Using PBEsol in GPAW, we look for the biaxial strain in the (110) plane at which Al2RuMo5 (P-4m2) has a density of 8.79 g/cm³, give or take 0.02 g/cm³. The workflow supports runs at -1.6, -0.8, 0, +0.8 and +1.6 % and at no other settings.

The starting point is 0 %, with a result of 8.96 g/cm³. With the value too high at this point, the physics helps: stretching a crystal usually lowers its density. Following that, the next setting is +1.6 %, which gave 8.79 g/cm³. This meets the target of 8.79 g/cm³ within the tolerance, so no further runs are needed.